Calculations with r2SCAN in VASP are used to find at which pressure the mean nearest-neighbour distance of NbMoN2 (P-6m2) comes to 2.177 Å, within 0.001 Å. Runs could be performed at 0, 2.5, 5, 7.5 and 10 GPa and at no other settings.

The first run, at 0 GPa, gives 2.192 Å. The value so far was too high. Since pressure usually brings the atoms closer together, the next run moved to 2.5 GPa, which gave 2.187 Å. By a linear estimate from the last two runs, the target lies at about 7.5 GPa. At 7.5 GPa, the nearest setting available, the value is 2.177 Å. Since this is within the tolerance of the target value, the search was complete after three runs.

All of the runs just described appear in the table below, arranged in the order they were performed.

```
pressure (GPa)  mean nearest-neighbour distance (Å)
0                                             2.192
2.5                                           2.187
7.5                                           2.177
```